Out of 11 crystals of four elements, which one comes to a longitudinal speed of sound of 6.9 km/s, within 0.1 km/s? We check the candidates one after another with PET-OMat-S in UPET 0.3.1.

The volume per atom of every candidate is known from previous calculations. Here they are:

| candidate | structure | volume per atom (Å³) |
|---|---|---|
| LiScCo4Se8 | F-43m | 19.785 |
| V2SnPbH2 | Pmm2 | 13.583 |
| B3BiSbAs | P3m1 | 17.798 |
| Cd2Pt10AsP | I4/mmm | 16.436 |
| ScAl2GaN4 | R-3m | 9.546 |
| Pd5PtSi2Ge | Amm2 | 14.956 |
| GaIn2Sb2As | I-4m2 | 32.015 |
| SrY2CoO5 | Immm | 13.594 |
| Ta3Nb3PN5 | C2 | 11.910 |
| TiTa2NbO8 | C2/m | 11.867 |
| Mg2WGeO6 | R3 | 11.612 |

Among crystals of four elements, a larger volume per atom has mostly gone together with a lower longitudinal speed of sound in earlier results. That helps decide which candidate to try.

Cd2Pt10AsP goes first, and its longitudinal speed of sound comes out at 3.9 km/s. The result is below the target, so we turn to a crystal with a smaller volume per atom, namely ScAl2GaN4 (9.546 Å³), which gives 9.2 km/s. On a straight line through the last two results, the target falls at a volume per atom of about 12.536 Å³. So we try Ta3Nb3PN5, the closest one left at 11.910 Å³, and get 6.9 km/s. That matches the target of 6.9 km/s, so this crystal is the one the search was after.